Among 11 crystals of space group P3m1, we look for one with a density of states near the Fermi level of 0.209 states/eV per atom within 0.009 states/eV per atom, calculating candidates one at a time with PBE in PySCF 2.15.1. Known values of mean atomic mass for the candidates are given below.

```
candidate	mean atomic mass (u)
GeSn2Pb	129.3
GaInSbAs	95.3
Si3GeSnC3	39.0
SiGe4Sn3	84.3
SiGe4Pb3	117.5
SiSn2C	69.4
Si3Ge4Sn	61.7
AlGa2As2N	55.0
Si3Ge4Pb	72.7
AlIn2BiP2	87.9
InAgAu2Sn	147.1
```

For crystals of space group P3m1, earlier results indicate that the density of states near the Fermi level is mostly higher where the mean atomic mass is higher. This guides the choice. For the first candidate, SiGe4Pb3, the density of states near the Fermi level is 0.336 states/eV per atom. A lower mean atomic mass should lower the result, so SiSn2C (69.4 u) is calculated next, giving 0.140 states/eV per atom. Linearly, the last two results point to a mean atomic mass of about 86.3 u. Among the remaining candidates, AlIn2BiP2 (87.9 u) is closest. It gives 0.204 states/eV per atom. The search therefore ends here, with this crystal as the one sought.